### Finding the pressure that gives In4As2PN (P-42m) the volume per atom we want

We run VASP with PBEsol on In4As2PN (P-42m) and change the pressure until the volume per atom lands on 23.67 Å³, within 0.03 Å³. We can only run calculations at 0, 0.5, 1 and 2 GPa, so those are the settings we have to work with.

Our first try is at 0 GPa, and it comes out at 23.83 Å³. Right now we are too high. Here the physics helps: pressure lowers the volume per atom. That points us to 0.5 GPa, which gives 23.66 Å³. This one lands close enough to 23.67 Å³, inside the tolerance, and the search ends. An interpolation between the runs gives about 0.471 GPa for exactly 23.67 Å³.